## Search for the strain along [1-100] under uniaxial stress that gives GeBi2Te4 (R-3m) a target band gap

Sought: the strain along [1-100] under uniaxial stress at which the band gap of GeBi2Te4 (R-3m) reaches 1.069 eV, within 0.007 eV. This is answered by calculations with TASK in VASP. Prior to these calculations, all structures had been relaxed with r2SCAN+rVV10. Only the settings -3.6, -2.4, -1.2 and 0 % can be used for runs.

At -3.6 %, the first result is 0.958 eV. An extreme setting was used first and produced a result below the target. Only one side of the range is left to search. -1.2 % gave 1.069 eV. This result lies within the tolerance, so no further runs are needed. Total: two runs.